Matching a target effective electron mass within crystals that contain zinc

This entry records a search among 11 crystals that contain zinc for an effective electron mass of 1.328 mₑ, within 0.020 mₑ. I run PBE in Quantum ESPRESSO 7.5 for one candidate at a time.

For reference, here is the minimum direct gap of every candidate from earlier calculations.

| candidate | minimum direct gap (eV) |
|---|---|
| ZnWO4 (P2/c) | 2.89 |
| Zn7Te5Se2 (R3m) | 0.54 |
| MgZn3Te2S2 (P3m1) | 0.50 |
| ZnSe (zinc blende) | 1.14 |
| ZnCdSe2 (P-4m2) | 0.68 |
| MgZn5O6 (Cm) | 1.11 |
| Mg4ZnS5 (C2/m) | 2.11 |
| Sr2ZnP2 (Ibam) | 1.08 |
| MgZn2HgS4 (P3m1) | 0.97 |
| Zn4CdS5 (R3m) | 1.52 |
| Zn2Ga2O5 (P6_3/mmc) | 1.05 |

In earlier results for crystals that contain zinc, the minimum direct gap and the effective electron mass mostly rise together, with a larger minimum direct gap usually meaning a larger effective electron mass. This guides my choice. My first calculation is for MgZn2HgS4. The result is 0.150 mₑ. Too low, so I move to a larger minimum direct gap and pick ZnWO4 (2.89 eV). The result is 1.330 mₑ. This is the crystal I was looking for.